**Finding the pressure that gives Ti2CN (R-3m) a prescribed lattice parameter c**

The question to be answered is at which pressure the lattice parameter c of Ti2CN (R-3m) reaches 14.7434 Å, within 0.0080 Å. It is answered by calculations with r2SCAN+rVV10 in the unnamed code. It is assumed that runs are possible at 0, 2.5, 5, 7.5 and 10 GPa and at no other settings.

The first run, at 0 GPa, gives 14.8247 Å.

It is known that pressure usually shortens the lattice parameters. With the current value too high, the setting is therefore moved to 5 GPa, and 14.7406 Å is obtained.

This value is accepted, as it lies within the tolerance of the target.